### CaZrPd4P4 (C2/m): finding the biaxial strain in the (100) plane that gives the wanted mean nearest-neighbour distance

Here we look for a biaxial strain in the (100) plane that brings the mean nearest-neighbour distance of CaZrPd4P4 (C2/m) to 2.4322 Å. The tolerance is 0.0009 Å. The runs use r2SCAN in VASP. Pick from -1, -0.5, 0, +0.5 and +1 %. Those are the only settings we can run.

The first run, at -1 %, gives 2.4180 Å. The last value was too low. Since stretching a crystal usually moves its atoms apart, the right move is toward -0.5 %. The result there is 2.4264 Å. Using a straight line through the last two runs, we expect the target near -0.15 %. The closest setting is 0 %, and it gives 2.4324 Å. This is close enough to the target of 2.4322 Å, and we stop after three runs.